The aim is to find the biaxial strain in the (001) plane at which the mean nearest-neighbour distance of Mg3ZnO4 (Cmmm) comes to 2.1067 Å, within 0.0030 Å. Calculations with rigid-ion Morse in LAMMPS are used for this. Runs may be made at -3, -2, -1 and 0 %. No other settings are possible.

The first run, at −2 %, gives 2.0657 Å.
The value obtained is too low. Physically, stretching a crystal usually moves its atoms apart. The search accordingly proceeds to 0 %, with a result of 2.1058 Å.
This is within the tolerance, and the search ends here.